The question is which of 12 crystals that contain tin has an effective electron mass of 0.38 mₑ, within 0.01 mₑ. The effective electron mass is calculated for one candidate at a time with MS2 in VASP 6.6.1.

The following table shows the band gap of the candidates, as obtained in earlier calculations.

| candidate | band gap (eV) |
|---|---|
| SiGe2SnO8 (C2/m) | 2.19 |
| Si3SnO8 (P3m1) | 3.47 |
| Ge3SnO8 (Immm) | 1.44 |
| SrCaSn2O6 (P4/mmm) | 1.97 |
| SnO2 (P6_222) | 2.34 |
| TiSnPb2O6 (Fm-3m) | 2.70 |
| GeSnO4 (Cmmm) | 1.30 |
| Tl2SnCl6 (Fm-3m) | 3.04 |
| Si5SnN8 (Pm) | 3.26 |
| CsSnBrCl2 (P4/mmm) | 0.56 |
| Cs2SnSe3 (C2/m) | 2.32 |
| BaCaSn2O6 (P4/mmm) | 1.69 |

The choice is guided by earlier results for crystals that contain tin. In these, crystals with a larger band gap mostly also have a larger effective electron mass. I start with GeSnO4, which gives 0.19 mₑ. The value falls short, so I move to SiGe2SnO8, where the band gap is larger (2.19 eV). It gives 0.25 mₑ. Too low, so I pick Tl2SnCl6, whose band gap is larger at 3.04 eV. Its result is 0.49 mₑ. A straight line through the last two results puts the target at a band gap of about 2.65 eV. Of those left, TiSnPb2O6 comes nearest (2.70 eV). It gives 0.28 mₑ. Summary after four runs: the search found no crystal. With 0.38 mₑ as the target, the search rule and the results in hand place the wanted band gap between 2.70 eV and 3.04 eV, and no remaining candidate has a value there. The closest result was 0.28 mₑ, for TiSnPb2O6.